Finding a match for a given elastic constant C12 in crystals with the Heusler structure

Which of these 11 crystals with the Heusler structure has an elastic constant C12 of 147.26 GPa, within 4.00 GPa? We calculate the elastic constant C12 one candidate at a time, using PBE in CP2K. From earlier calculations, the volume per atom of every candidate is known. It is listed below.

| candidate | volume per atom (Å³) |
|---|---|
| NbRuMo2 | 15.81 |
| TiNbMo2 | 16.44 |
| LiIn2Pd | 18.53 |
| Al2CoRu | 12.68 |
| LiIn2Ru | 17.61 |
| NbWMo2 | 16.41 |
| NbAlRu2 | 14.77 |
| AgAuPd2 | 16.69 |
| LiIn2Rh | 17.61 |
| FeCo2Si | 11.17 |
| AlOs2Mo | 14.45 |

In earlier results for crystals with the Heusler structure, volume per atom and elastic constant C12 mostly move in opposite directions. A larger volume per atom points to a lower elastic constant C12. The next candidate is picked on that basis.

NbWMo2 is calculated first and gives 152.19 GPa. Above target. Next candidate: AgAuPd2, whose volume per atom is larger at 16.69 Å³. Result: 137.67 GPa. Below target. Next candidate: TiNbMo2, whose volume per atom is smaller at 16.44 Å³. Result: 148.00 GPa. This crystal fits the target 147.26 GPa. The search ends here, after three runs.